**Identifying a candidate with the required Young's modulus among crystals that contain germanium**

Among 8 crystals that contain germanium, one is sought whose Young's modulus equals 68 GPa to within 3 GPa. Calculations with PET-OMAD-S in UPET 0.3.1 are made for a single candidate at a time. The volume per atom of each candidate is known from earlier calculations and is listed below.

```
candidate   structure  volume per atom (Å³)
WMoSi2Ge2        Cmmm                  14.1
SiGe3Sn2         Imm2                  26.0
GeSn3Se2S6       C2/m                  22.7
Si3Ge2SnC2         Pm                  15.7
Ge3C           Pmn2_1                  16.8
Mg6SiGeSn        Imm2                  22.6
Mg5Ge3H        I4/mcm                  17.4
CdAg5Ge2         Pmm2                  17.3
```

For crystals that contain germanium, previous results indicate that the Young's modulus is mostly lower where the volume per atom is larger, and the search makes use of this.

Mg6SiGeSn is taken first, and its Young's modulus is 78 GPa.

Since the result is above the target, GeSn3Se2S6 is chosen next for its larger volume per atom of 22.7 Å³. Its result is 66 GPa.

That matches the target of 68 GPa to within tolerance, so this crystal is the one sought, found after two runs.